We look for a crystal with a band gap of 3.21 eV, within 0.20 eV. There are 10 films with (100) faces to choose from. Each candidate is calculated on its own, with r2SCAN in the unnamed code. Earlier calculations provide one more number per candidate, the mean nearest-neighbour distance. See the table.

```
candidate	crystal structure	film	mean nearest-neighbour distance (Å)
MgNb2S4(100)	Pnnm	5.7 Å	2.43
ZrTiO4(100)	Pmn2_1	7.8 Å	1.85
Ti2Si3Ge(100)	C2	6.4 Å	2.54
ZrTi2NbSi4(100)	–	10 Å, Nb at the surface	2.55
TaNbN(100)	P4/nmm	7.9 Å	2.13
Cd3SeS2(100)	Imm2	6.3 Å	2.51
VNi2(100)	Immm	7.5 Å	2.38
InAg2BS4(100)	I-4	11.1 Å	2.13
KNa2AsO4(100)	I-42m	14.3 Å	1.96
Li2ScInO4(100)	I-4m2	8.5 Å	2.09
```

This rule holds for films with (100) faces in earlier results: if the mean nearest-neighbour distance is larger, the band gap is mostly smaller. It guides the search.

1. Candidate 1 is Ti2Si3Ge(100). We get a band gap of 0.00 eV.
2. Too low. We move to a smaller mean nearest-neighbour distance and choose Li2ScInO4(100), whose mean nearest-neighbour distance is 2.09 Å. The result is 3.15 eV.

This value is close enough to 3.21 eV. We have found our crystal.